Strain along [0001] under uniaxial stress and the mean nearest-neighbour distance of Si7Sn (P3m1)

The task is to find the strain along [0001] under uniaxial stress at which Si7Sn (P3m1) has a mean nearest-neighbour distance of 2.427 Å, within 0.001 Å. The runs use MACE-MPA-0 in MACE. The set of possible settings is fixed. It consists of 0, +1.2, +2.4 and +3.6 %.

First run: 0 %, giving 2.406 Å. Because stretching a crystal usually moves its atoms apart and the current value is too low, the next setting to try is +2.4 %. This yields 2.421 Å. A straight line through the last two runs reaches the target at about +3.4 %. The nearest available setting is +3.6 %. It gives 2.427 Å. The tolerance is met. The search stops here.